There are 9 crystals of space group R3m to choose from. We want one with a maximum zone-centre phonon frequency without LO shift of 542.0 cm⁻¹, give or take 10.0 cm⁻¹. We calculate one candidate at a time with MACE-MPA-0 in MACE 0.3.16. We already have the bulk modulus for each candidate from earlier calculations. Here they are.

\begin{tabular}{lr}
\hline
candidate & bulk modulus (GPa) \\
\hline
PtPbTeS & 55.9 \\
TiMoCN & 252.9 \\
Ti7TaC4 & 151.7 \\
GaInSbN & 55.1 \\
AlGa4P5 & 82.9 \\
Si9C & 87.9 \\
MgZn2Cd2Te5 & 37.6 \\
MnFeNiPt & 132.5 \\
TiVC & 173.3 \\
\hline
\end{tabular}

Among crystals of space group R3m, a higher bulk modulus mostly goes with a higher maximum zone-centre phonon frequency without LO shift. This is known from earlier results. It guided my choice.

The search begins with MnFeNiPt. Its maximum zone-centre phonon frequency without LO shift is 253.3 cm⁻¹.

The result is below the target. The next candidate should have a higher bulk modulus. We choose TiMoCN, at 252.9 GPa. It gives 543.3 cm⁻¹.

It meets the target within the tolerance. The search needed two runs to find this crystal.